Screening crystals that contain scandium for a target volume per atom

The search covers 15 crystals that contain scandium. The target is a volume per atom of 13.5 Å³ with a tolerance of 0.7 Å³, and each candidate is calculated singly with optB88-vdW in SIESTA. The following table gives the known mean atomic mass of each candidate.

| candidate | structure | mean atomic mass (u) |
|---|---|---|
| Sc4Te5Se | R-3m | 89.68 |
| ScBi | rock salt | 126.97 |
| LaY2ScO6 | Cm | 45.77 |
| ScGaIn2O6 | R3 | 44.03 |
| Sc4Ge2Te5Se3 | R3m | 85.71 |
| ScAlN2 | P3m1 | 24.99 |
| LiScZn4Ge4 | P4mm | 60.39 |
| ScSb | rock salt | 83.36 |
| LuScCl2O2 | P4mm | 53.80 |
| YScIr4 | F-43m | 150.46 |
| Sc2Ge2Te5 | P-3m1 | 97.02 |
| RbScO2 | R-3m | 40.61 |
| ScN | P6_3/mmc | 29.48 |
| ScSbTeSe2 | R3m | 90.45 |
| RbScS2 | R-3m | 48.64 |

Earlier results for crystals that contain scandium show that a higher mean atomic mass mostly goes with a larger volume per atom. This trend guides the choice of candidates. The search starts with ScAlN2, which gives 12.6 Å³. Since the result is too low, a candidate with a higher mean atomic mass is chosen. ScN has a mean atomic mass of 29.48 u and gives 13.5 Å³. It meets the target of 13.5 Å³ within the tolerance. The search ends after two runs.